### Selecting crystals that contain arsenic by volume per atom

This entry searches 15 crystals that contain arsenic for a volume per atom of 20.051 Å³ within 0.600 Å³. Each candidate is calculated in turn with PET-MAD-S 1.6 in UPET.

Candidates listed with their known mean atomic mass:

```
candidate   structure  mean atomic mass (u)
MgIn2SnAs4       Aem2                    84
Cu3AsP           Cmme                    59
AlIn4As5           Cm                    86
Cu3AsSe2S2       Cmm2                    61
Mg3SbAs          P2/c                    54
Ga2In2As3P         Cm                    78
ZnBePb2As4         P1                    99
Cs4Sb3As3          Cm                   112
Ga3In2AsN4         P1                    57
AlInSbAs           Pm                    85
Na3AsP2H18      P-3m1                     9
ZnBePb2As4        I-4                    99
Ga4AsP3         P-43m                    56
In4As3P          Pmm2                    89
Ga6SbAs3PN         Cm                    67
```

Earlier results for crystals that contain arsenic show that those with a higher mean atomic mass mostly have a larger volume per atom. This trend guides the choice of candidates, and it applies only to crystals that contain arsenic.

The search begins with ZnBePb2As4 (I-4), whose volume per atom comes out at 24.977 Å³.

Too high: the search moves to a lower mean atomic mass, choosing AlInSbAs (85 u). The result is 28.708 Å³.

With AlInSbAs, the result moved the wrong way despite its mean atomic mass. Other factors play a part, and the search goes on. The next candidate, Ga3In2AsN4, has a lower mean atomic mass of 57 u and gives 14.837 Å³.

By linear estimate from the last two results, the target lies near a mean atomic mass of 68 u. The closest remaining candidate, Ga6SbAs3PN at 67 u, gives 21.026 Å³.

Linear estimate: a mean atomic mass of about 65 u. The nearest remaining candidate, Cu3AsSe2S2 (61 u), gives 19.652 Å³.

The search stops here, since this crystal meets the target. Total: five runs.